We look for the share of Hf replaced by Nb at which the lattice parameter c of SrHfO3 (Pnma) reaches 5.6965 Å within 0.0030 Å, and answer this with PBEsol calculations in VASP. The available settings are 0, 25, 50, 75 and 100 %, and no others.

The search begins at 100 %, where the result is 5.6706 Å. A first result below the target at the outermost setting leaves only one direction open. The search therefore turns to 75 % and finds 5.6721 Å.

This moves toward the target without reaching it, so the next run lies further on, at 25 %. It gives 5.7265 Å. A linear estimate from the last two runs places the target near 53 %. We run at 50 %, the closest setting available, and obtain 5.6974 Å. This is close enough to the target of 5.6965 Å, which ends the search after four runs.

The runs described so far appear in the following table in the order of their completion.

```
share replaced (%),c (Å)
100,5.6706
75,5.6721
25,5.7265
50,5.6974
```